In this exercise, the formation energy of 12 crystals that contain bismuth is calculated candidate by candidate with r2SCAN in VASP, until one is found at -2.4932 eV/atom within 0.1000 eV/atom. We begin from the values of mean nearest-neighbour distance found in earlier calculations, which are given for each candidate in the table.

| candidate | structure | mean nearest-neighbour distance (Å) |
|---|---|---|
| BaNaHfBiO6 | P4/nmm | 2.22 |
| AlRuBi2O6 | R3 | 2.02 |
| LiAgBi2I8 | C2/m | 3.05 |
| NaLiBi2Te4 | I-4m2 | 3.12 |
| Cu3Bi | Pmmn | 2.56 |
| KRu2BiO6 | P4/mmm | 2.10 |
| ZnSnBiP | Pmm2 | 2.54 |
| ScGeBiTe4 | Cmme | 2.96 |
| Ba2TaBiO6 | P2_1/c | 2.19 |
| TiAlBi2O6 | P4/mmm | 2.06 |
| CuPdSnBi | P3m1 | 2.69 |
| Sr6BiAsN2 | Fm-3m | 2.80 |

The choice is guided by a tendency seen in earlier results for crystals that contain bismuth: a larger mean nearest-neighbour distance mostly goes with a higher formation energy. We begin with LiAgBi2I8, for which the calculation gives -0.7770 eV/atom. This is too high, so a crystal with a smaller mean nearest-neighbour distance is taken next: BaNaHfBiO6, with a mean nearest-neighbour distance of 2.22 Å. It gives -2.4861 eV/atom. The calculation for BaNaHfBiO6 gives -2.4861 eV/atom, within the tolerance of the target, and the search is complete after two runs.